The target is a minimum direct gap of 1.788 eV for Hf3Si3N8 (C2), with a tolerance of 0.007 eV. The biaxial strain in the (001) plane is varied, and each setting is calculated with AM05 in SIESTA 5.4.2. Relaxation of the structures was done earlier, with r2SCAN. Only the values -0.5, 0, +0.5 and +1 % can be sampled in the calculations.

A first run at 0 % yields 1.770 eV.

This is too low. One run does not show which way to go, so a second run is made at +1 %. It gives 1.843 eV.

A setting between 0 % and +1 % is next, since the target lies between their results. At +0.5 %, the value is 1.804 eV.

The results for 0 % and +0.5 % lie on either side of the target of 1.788 eV. These settings are neighbours. Neither is within the tolerance, so no setting fits. The nearest result is 1.804 eV, from +0.5 %. Between the two, a straight line reaches the target at about +0.26 %.

Below is the full list of runs, in the order in which they were made.

| strain (%) | minimum direct gap (eV) |
|---|---|
| 0 | 1.770 |
| 1 | 1.843 |
| 0.5 | 1.804 |